Adjusting the share of Co replaced by Ir until Co2W (cubic Laves) has the wanted lattice parameter a

At what share of Co replaced by Ir does Co2W (cubic Laves) reach a lattice parameter a of 6.5351 Å, to within 0.0300 Å? I run PBEsol calculations in the unnamed code to answer that. Keep in mind that the setup allows 0, 25, 50, 75 and 100 % and nothing else.

My first run is at 50 %. It gives 6.8636 Å. The value is too high. With only one run I cannot tell the direction, so I try 100 % next and get 7.1445 Å. Since the last step moves away from the target, I run 25 % instead and get 6.7087 Å.

The last step goes the right way but not far enough, so I move on to 0 %. It gives 6.5341 Å. This meets the target 6.5351 Å within the tolerance, so no further runs are needed. Interpolating between the results, I estimate exactly 6.5351 Å at about 0.1 %.